Share of In replaced by Al as a means of setting the lattice parameter c of ScInN2 (Pmm2)

Using VASP at the PBEsol level, we search for the share of In replaced by Al at which the lattice parameter c of ScInN2 (Pmm2) equals 9.254 Å within 0.030 Å. The set of settings at which runs were possible comprises 0, 33.3, 66.7 and 100 % and no others.

An initial calculation at 100 % yields 9.020 Å.

A result that is too low at the outermost setting leaves only one direction open. The subsequent run therefore used 66.7 %, for which the value was 9.239 Å.

This falls within the tolerance, and the search is accordingly concluded.